Question: at which strain along [010] under uniaxial stress does the density of Cd4TeSeS2 (Cm) reach 5.365 g/cm³, within 0.006 g/cm³? Calculations with Stillinger-Weber in LAMMPS answer it. Runs are available only at -1.5, 0, +1.5 and +3 %.

First run: 0 %, giving 5.405 g/cm³. The value is too high, and stretching a crystal usually lowers its density. So +1.5 % comes next. It gives 5.366 g/cm³. This meets the target of 5.365 g/cm³. No further runs.